Which of the crystals that contain aluminium has the maximum zone-centre phonon frequency without LO shift I want?

The task: find among 14 crystals that contain aluminium one whose maximum zone-centre phonon frequency without LO shift is 693 cm⁻¹, within 20 cm⁻¹. I worked through the candidates one at a time with MACE-MPA-0+D3(BJ) in MACE.

For each candidate, the bulk modulus is known from earlier calculations. Here are the values.

| candidate | structure | bulk modulus (GPa) |
|---|---|---|
| NbAlC2 | P6_3mc | 135.6 |
| Al2In3As5 | Cm | 66.3 |
| ZnAlInO4 | Imma | 168.6 |
| Al3BiAs2 | Imm2 | 69.8 |
| Hf2AlPt2Sb | I-42d | 162.1 |
| ZnAl4CdO8 | F-43m | 187.9 |
| AlInBi2 | F-43m | 41.2 |
| Sc2AlGaO6 | R-3 | 153.5 |
| Mg4NbAlO8 | I-4 | 86.2 |
| Al2GaInSb4 | P-42m | 54.3 |
| ScAl2GaN4 | P4mm | 221.1 |
| LaLuAl2O6 | P4/mmm | 201.5 |
| YAl3O6 | R-3 | 171.8 |
| Al3GaIn2N6 | P31m | 172.6 |

For crystals that contain aluminium, earlier results show a clear tendency: a higher bulk modulus mostly comes with a higher maximum zone-centre phonon frequency without LO shift. I let this guide the choice. The first candidate is Al3BiAs2, and its maximum zone-centre phonon frequency without LO shift comes out as 345 cm⁻¹. The value is too low, so the next candidate has a higher bulk modulus: ZnAlInO4, at 168.6 GPa, giving 636 cm⁻¹. Drawing a straight line through the last two results, I expect the target near a bulk modulus of 188.0 GPa. The closest candidate left is ZnAl4CdO8, at 187.9 GPa, which gives 809 cm⁻¹. A straight line through the last two results puts the target at a bulk modulus of about 175.0 GPa. Of the remaining candidates, Al3GaIn2N6 comes nearest (172.6 GPa), and it gives 728 cm⁻¹. That is too high, so next comes a crystal with a lower bulk modulus: YAl3O6, with 171.8 GPa. It gives 685 cm⁻¹. So this is the crystal the search was meant to find.